## Searching crystals that contain tin for a target maximum zone-centre phonon frequency without LO shift

The question here is which of 11 crystals that contain tin has a maximum zone-centre phonon frequency without LO shift of 735 cm⁻¹, within 20 cm⁻¹. The maximum zone-centre phonon frequency without LO shift is calculated with r2SCAN in the unnamed plane-wave code, one candidate at a time.

The volume per atom of each candidate is known from earlier calculations and is listed below.

| candidate | volume per atom (Å³) |
|---|---|
| Si7Sn (Pm) | 21.7 |
| CaCoNiSn2 (I-4m2) | 20.4 |
| Cd2SnS3 (P-3m1) | 21.7 |
| GaAgSnS4 (I-4) | 24.3 |
| CuSn4 (Ccce) | 24.0 |
| Zn3SnO4 (C2/m) | 11.9 |
| Al2Ga2SnO8 (C2/m) | 11.1 |
| Cu2ZnSnS4 (P-42m) | 19.8 |
| SnO2 (P4_2/nmc) | 11.4 |
| SrZnSn2O6 (P4/mmm) | 13.0 |
| BaHfTiSnO6 (F-43m) | 13.3 |

Earlier results for crystals that contain tin show that those with a larger volume per atom mostly have a lower maximum zone-centre phonon frequency without LO shift. This guides the choice of the next candidate.

The search begins with CuSn4, and the result is 150 cm⁻¹. Since the value falls short of the target, Zn3SnO4 was taken next because of its smaller volume per atom of 11.9 Å³. The result is 497 cm⁻¹. Too low. Moving to a smaller volume per atom, the search takes Al2Ga2SnO8, at 11.1 Å³, which returns 850 cm⁻¹. From a linear estimate based on the last two results, the target should lie at a volume per atom of roughly 11.4 Å³. We take SnO2, whose volume per atom of 11.4 Å³ is nearest, and get 736 cm⁻¹. The search therefore ends with this crystal.